Among 10 crystals of three elements, a longitudinal speed of sound of 8.282 km/s, within 0.200 km/s, is sought. Each candidate is calculated in turn with SevenNet-l3i5 in SevenNet 0.13.0.

The following table gives the known mean atomic mass of each candidate.

```
candidate  structure  mean atomic mass (u)
ScInO3           R3c                  41.6
Al2Cu2Ag         R3m                  57.8
MgGeAs2       Pna2_1                  61.7
Ta2GeC          P3m1                 111.6
Al3InN4        P-43m                  31.5
TiAl6Co6      P6/mmm                  43.3
Sc4InN5         Immm                  36.5
Ti7NiSi8          Pm                  38.7
MnCoB8          P2/m                  20.0
TiTaFe2      Heusler                  85.1
```

Among crystals of three elements, those with a higher mean atomic mass have mostly had a lower longitudinal speed of sound in earlier results, and the search uses this.

1. First candidate: Al2Cu2Ag. Its longitudinal speed of sound comes out as 4.910 km/s.
2. The value falls short of the target, so the next candidate has a lower mean atomic mass. MnCoB8, at 20.0 u, gives 8.845 km/s.
3. Drawing a straight line through the two most recent results points to a mean atomic mass of roughly 25.4 u. Among the candidates left, Al3InN4 lies closest, at 31.5 u, and its calculation returned 8.145 km/s.

This meets the target within the tolerance, so the search ends here with this crystal.